### A survey of crystals that contain tungsten for a chosen minimum direct gap

The aim is to identify one of 9 crystals that contain tungsten with a minimum direct gap of 1.48 eV, accurate to 0.10 eV, and r2SCAN calculations in VASP 6.6.1 are carried out candidate by candidate. All crystals were first relaxed at the PBE level, and these structures were then used throughout. Each candidate's mean atomic mass, known from the outset, is collected in the table that follows.

```
candidate  structure  mean atomic mass (u)
Rb2ZrWCl6      P-3m1                 65.87
WSe3          P4/ncc                105.19
Y6WO12           R-3                 47.86
Na2ZrWCl6      P-3m1                 53.37
SrCaWMoO8        I-4                 44.62
W3TeO12         Pmmm                 54.44
WO3          P-42_1m                 57.96
W3MoO12         Pmm2                 52.47
TiWO5         Pmc2_1                 44.53
```

Since earlier results for crystals that contain tungsten show that those with a higher mean atomic mass mostly have a smaller minimum direct gap, the mean atomic mass of each candidate offered a guide to where its minimum direct gap would lie.

Calculated first, TiWO5 has a minimum direct gap of 2.64 eV. The value lies above the target, which points to a candidate whose mean atomic mass is higher. For WO3, with 57.96 u, the result is 1.50 eV. As this result meets the target within the tolerance, this crystal is the one being looked for, and the search was complete after two runs.